Target volume per atom of Ti2Si3Ge (P2/c): scan in biaxial strain in the (001) plane

Target: volume per atom of Ti2Si3Ge (P2/c) equal to 14.21 Å³ (tolerance 0.05 Å³). Varied: biaxial strain in the (001) plane. Method: PBEsol, VASP. Runs exist for -2, -1, 0, +1 and +2 % only. Other settings are not covered.

Run 1: -1 %, result 13.97 Å³. +1 % is chosen next. The value so far is too low, and stretching a crystal usually gives it more volume. The run with +1 % gives 14.47 Å³.

From the last two points, a straight line predicts the target at about 0.0 %. Running at 0 %, the nearest available value, gives 14.22 Å³. This is within the tolerance, and the search ends.